Here the task is to find the share of Sb replaced by As that brings the film height of GeBiSbSe4 (single layer) to 10.42 Å, with a tolerance of 0.01 Å. The runs are done with PBEsol in CP2K 2026.2. My calculations are limited to the following settings: 0, 33.3, 66.7 and 100 %.

My first calculation is at 100 %. It gives 10.30 Å.

My first run used a setting at one end of the range, and the value came out too low. That leaves settings on one side only, so I try 33.3 % next, which gives 10.41 Å.

This is close enough to the target of 10.42 Å, and the search ends after two runs.